I searched 11 crystals of space group P-3m1 for a formation energy of -0.529 eV/atom, with a tolerance of 0.100 eV/atom, calculating one candidate at a time with PBE in the unnamed plane-wave code.

The table below lists the mean nearest-neighbour distance of every candidate, as known from earlier calculations.

| candidate | mean nearest-neighbour distance (Å) |
|---|---|
| AlCo3 | 2.4742 |
| Mn3Ga2InNi6 | 2.4853 |
| Ba3ZrNb2O9 | 2.2336 |
| Hg3Bi2 | 3.1273 |
| Al6Ni3Ag | 2.4933 |
| MgHfCu2S4 | 2.2354 |
| NbV2C3 | 2.1227 |
| BaSr2Ti3O9 | 2.1409 |
| Tl2SnF6 | 2.2303 |
| VMnP2 | 2.3416 |
| BaSr2MgSn2O8 | 2.0867 |

Earlier results for crystals of space group P-3m1 suggest that the formation energy is mostly higher when the mean nearest-neighbour distance is larger. That guided my choice.

1. I began with BaSr2MgSn2O8. Its formation energy comes out at -2.200 eV/atom.
2. The value is too low, so Al6Ni3Ag is tried next for its larger mean nearest-neighbour distance of 2.4933 Å. It gives -0.437 eV/atom.

This is the one, and the search ends here.